At which number of layers does the electron affinity of MoS2 (P6_3/mmc) reach 4.434 eV, within 0.010 eV? We answer this with r2SCAN+rVV10 calculations in VASP. The geometries were taken from an earlier relaxation with PBE+D3(BJ). We can only run the calculations at 1, 2, 3 and 4 layers.

The first run, at 2 layers, gives 4.301 eV.

That is too low. One run does not show which way to go, so a second run follows at 4 layers. It gives 4.433 eV. That result is close enough to the target of 4.434 eV, and we stop after two runs.